## Lattice parameter a of ZrSe2 (Pca2_1) as a function of share of Zr replaced by Hf

We search for the share of Zr replaced by Hf that brings the lattice parameter a of ZrSe2 (Pca2_1) to 6.7220 Å. The tolerance is 0.0030 Å. All runs use r2SCAN in VASP. The runs are limited to 0, 25, 50, 75 and 100 %.

The first run, at 0 %, gives 6.7324 Å. The first run at an extreme setting gave a value that was too high. This leaves settings on one side only. We therefore try 25 %. The result is 6.7150 Å. Neither 0 % nor 25 % gives a result within the tolerance. Their results lie on either side of 6.7220 Å. Of the two, 25 % comes closer, with 6.7150 Å. A straight line through both results meets the target at about 15 %.